The task is to pick from 13 crystals that contain carbon one whose formation energy is −1.0687 eV/atom, to within 0.0500 eV/atom. I run PET-OMAD-S calculations in UPET 0.3.1 for one candidate after another. From earlier calculations, the candidates have the following volumes per atom.

| candidate | volume per atom (Å³) |
|---|---|
| Hf3CN (R3m) | 14.1 |
| CsRb3Pd2C4 (Cm) | 26.4 |
| Ta3Nb2C5 (R3m) | 12.8 |
| ZrHf3Al2C2 (P3m1) | 16.4 |
| Sc2GaC2 (I4/mmm) | 13.4 |
| Ti2Mo2CN (Imm2) | 12.2 |
| Ti2WMoCN (Imm2) | 12.2 |
| Ti3SiC2 (P6_3/mmc) | 11.7 |
| Ti2Nb3CN4 (Immm) | 10.2 |
| Zr2Nb4C3 (P-3m1) | 14.7 |
| Ta2NbC3 (Immm) | 11.0 |
| GeSn2Pb4C (P3m1) | 31.4 |
| Nb3CN2 (Immm) | 10.7 |

Earlier results for crystals that contain carbon show that those with a larger volume per atom mostly have a higher formation energy. I use this to choose the next candidate. My first choice is Ta2NbC3, which gives −0.6730 eV/atom. The result is above the target. Next I try Ti2Nb3CN4, whose volume per atom is smaller (10.2 Å³), and obtain −1.3608 eV/atom. The result is below the target. Next I try Nb3CN2, whose volume per atom is larger (10.7 Å³), and obtain −1.0462 eV/atom. With −1.0462 eV/atom, Nb3CN2 is close enough to −1.0687 eV/atom. The search took three runs.